How the biaxial strain in the (0001) plane changes the density of TaWSi2C4 (P3m1)

Our task concerns TaWSi2C4 (P3m1). We look for the biaxial strain in the (0001) plane at which its density is 8.16 g/cm³, within 0.01 g/cm³. The calculations use PBE and run in VASP 6.6.1. Keep in mind that only a few settings are available. They are -2.4, -1.6, -0.8 and 0 %.

First we try 0 %. We obtain 8.07 g/cm³. The current value is too low. Here the physics helps, since stretching a crystal usually lowers its density. The next setting is therefore −1.6 %. It gives 8.25 g/cm³.

The last two runs define a straight line. That line hits the target near −0.80 %. We run at −0.8 %, the nearest setting, and obtain 8.16 g/cm³. This value lies within the tolerance. The search ends after three runs.